### Minimum optical phonon frequency of TiMoN2 (P-6m2) as a function of pressure

At which pressure does the minimum optical phonon frequency of TiMoN2 (P-6m2) reach 246.7 cm⁻¹, within 0.6 cm⁻¹? We answer this with calculations using PET-OMat-S in UPET. Only the following settings can be used in a run: 0, 3, 6 and 9 GPa.

The first run, at 0 GPa, gives 238.1 cm⁻¹.

The result of the first run, made at the edge of the range of settings, was below the target. This leaves settings on one side only. Of these, 6 GPa is run next, with the result 246.3 cm⁻¹.

This is within the tolerance, so the search ends.